This entry finds the strain along [110] under uniaxial stress at which the band gap of ScAl3N4 (Pm-3m) reaches 1.98 eV, within 0.01 eV. Calculations with PBE in ABINIT supply each value. Only the settings 0, +1, +2 and +3 % are available for this search.

The first run, at 0 %, gives 2.12 eV.

The first result, from a setting at the end of the range, lies above the target. The remaining settings all lie on one side, and the search picks +2 % from them. This run returns 1.98 eV. This lies within the tolerance, so the search stops here.